Target for Fe2MoB4 (Immm): a volume per atom of 8.159 Å³, within 0.006 Å³. I vary the strain along [001] under uniaxial stress and calculate each setting with PBEsol in GPAW. Runs are possible at -1.5, -0.75, 0, +0.75 and +1.5 % only, so I have to work with those points.

First run at 0 %: 8.134 Å³.
Stretching a crystal usually gives it more volume. With the current value too low, that points me to +0.75 %, and the run there gives 8.163 Å³.
This is close enough to 8.159 Å³, and the search ends.